Finding the biaxial strain in its plane that gives ZrTiSnSe6 (single layer) a chosen electron affinity

My aim was to find the biaxial strain in its plane for which the electron affinity of ZrTiSnSe6 (single layer) comes to 5.51 eV with an accuracy of 0.01 eV. I did this with r2SCAN in the unnamed code. The settings available to me were -1.2, 0, +1.2 and +2.4 %, and no others.

I began with a run at 0 %, which gave 5.49 eV. The first result was too low. To see which direction would bring it up, I also calculated at -1.2 % and got 5.45 eV.

Since the value moved away from the target, I turned around and tried +1.2 %, which gave 5.52 eV. Since this lies within the tolerance, I took it as the final result and stopped.